Among 13 crystals with the Heusler structure, we look for one that reaches a maximum zone-centre phonon frequency without LO shift of 254.4 cm⁻¹, within 7.0 cm⁻¹, calculating each candidate with SevenNet-0 in SevenNet 0.13.0.

For each candidate, the volume per atom is already known from earlier calculations:

```
candidate  volume per atom (Å³)
TiNi2B                    9.966
Ir2SiGe                  14.348
GaPt2W                   15.978
KTl2Bi                   34.067
BeAgPt2                  14.806
Ni2AuSi                  12.771
TiAlNi2                  12.770
Ni2CuSi                  11.056
HfVFe2                   13.792
Al2CoPt                  13.034
RbTl2Bi                  35.424
ScNi2Sb                  15.114
NaTl2Bi                  31.564
```

Among crystals with the Heusler structure, a larger volume per atom mostly goes with a lower maximum zone-centre phonon frequency without LO shift, as earlier results show. The search uses this to choose its candidates.

For NaTl2Bi, the first candidate, the calculated maximum zone-centre phonon frequency without LO shift is 73.5 cm⁻¹.

Too low, so we pick a crystal with a smaller volume per atom, namely Ni2CuSi at 11.056 Å³. It yields 259.6 cm⁻¹.

So the search ends here, with the crystal it looks for.